Entropy at 298 K of Mo (bcc) as a function of pressure

Sought: the pressure that gives Mo (bcc) an entropy at 298 K of 28.9 J/(K·mol of atoms), within 0.1 J/(K·mol of atoms). All runs were made with PBE in VASP. No settings other than 0, 2.5, 5 and 7.5 GPa were considered in the calculations.

At 0 GPa, the first run yields 29.6 J/(K·mol of atoms). The extreme setting used first gave too high a value. Consequently, only the settings on one side were left to be tried, and the run with 2.5 GPa followed, yielding 29.2 J/(K·mol of atoms).

A linear estimate through the last two results gives about 4.4 GPa. The closest available setting, 5 GPa, is used next and yields 28.8 J/(K·mol of atoms). This value lies within the tolerance, so the search was concluded after three runs.

In the table below, the runs described above are given in chronological order.

\begin{tabular}{lr}
\hline
pressure (GPa) & entropy at 298 K (J/(K·mol of atoms)) \\
\hline
0 & 29.6 \\
2.5 & 29.2 \\
5 & 28.8 \\
\hline
\end{tabular}